Among 10 crystals that contain tellurium, one is to be found whose lattice thermal conductivity at 300 K equals 12.41 W/(m K) within a tolerance of 0.40 W/(m K). The candidates are calculated one after another, with PET-MAD-S 1.6 in UPET 0.3.1.

For each candidate, the Debye temperature has been calculated previously. These values are collected in the table.

| candidate | elastic Debye temperature (K) |
|---|---|
| CuGeAsTe (R3m) | 236.61 |
| Cd4Te2SeS (P3m1) | 175.23 |
| Zn3CdTe2Se2 (P3m1) | 216.97 |
| MgZn3Te2Se2 (P3m1) | 234.31 |
| Cu2GeTe3 (Imm2) | 215.65 |
| CsLaTe2 (R-3m) | 160.01 |
| ZnTe (wurtzite) | 224.68 |
| CaTe (rock salt) | 257.15 |
| Al2HgTe4 (I-4) | 184.80 |
| Tl2CuAgTe4 (I-4) | 147.88 |

Among crystals that contain tellurium, a higher Debye temperature has mostly been found to go with a higher lattice thermal conductivity at 300 K. The choice of candidates is guided accordingly.

Tl2CuAgTe4 is calculated first. The result is 2.78 W/(m K). The value lies below the target. A candidate with a higher Debye temperature is therefore needed, and Al2HgTe4, with 184.80 K, is calculated, giving 1.99 W/(m K). The result for Al2HgTe4 has moved away from the target, contrary to the rule of thumb, so the Debye temperature is evidently not all that matters. The search is nevertheless continued. Since the result falls short of the target, the next candidate should have a higher Debye temperature. CuGeAsTe is chosen (236.61 K), and 12.35 W/(m K) is obtained. The crystal sought has thus been found, after three runs.